### Which of the crystals of space group P3m1 that contain selenium has the formation energy we are after?

We have 11 crystals of space group P3m1 that contain selenium and want the one with a formation energy of -0.285 eV/atom, allowing 0.030 eV/atom. The formation energy is calculated with SevenNet-0 in SevenNet for one candidate at a time. Each candidate comes with a known mean atomic mass, shown in this table.

```
candidate    mean atomic mass (u)
Cd8Te4SeS3                   99.1
Hg4TeSe3                    145.9
Zn4TeSe2S                    72.4
GeSn2Te2Se                  107.4
Mg3Cd3Se2S4                  58.0
ZrHfSnSe6                    95.8
Sn2PbTe2Se                  129.8
Mg6TeSeS4                    40.1
MgCu2SeS2                    49.1
Cd2SeS                       84.0
MgZn5Cd2Se8                  75.5
```

Among crystals of space group P3m1 that contain selenium, earlier results show the formation energy mostly rising with the mean atomic mass: a higher mean atomic mass usually means a higher formation energy. This guides the search.

Starting with Zn4TeSe2S, we get a formation energy of -0.648 eV/atom.

The value is too low, so we choose GeSn2Te2Se, which has a higher mean atomic mass of 107.4 u. The calculation gives -0.281 eV/atom.

This lies within the tolerance of the target, so we have found our crystal.